At which share of Sc replaced by Al does Y2Sc3InN6 (C2/m) have an effective electron mass of 0.319 mₑ, within 0.004 mₑ? The calculations below, done with PBEsol in VASP, answer this. The available settings for runs are 0, 33.3, 66.7 and 100 %, and no others.

Run one, at 100 %: 0.399 mₑ.

With the first run at the limit of the range giving a value that was too high, every remaining setting lies on one side of it. Next in line was 33.3 %, which gave 0.328 mₑ.

Still short of the target in the right direction. A run at 0 %, further on, gives 0.317 mₑ.

The result is within the tolerance. The search is finished after three runs.

Between the runs, interpolation gives 0.319 mₑ at about 6.1 %.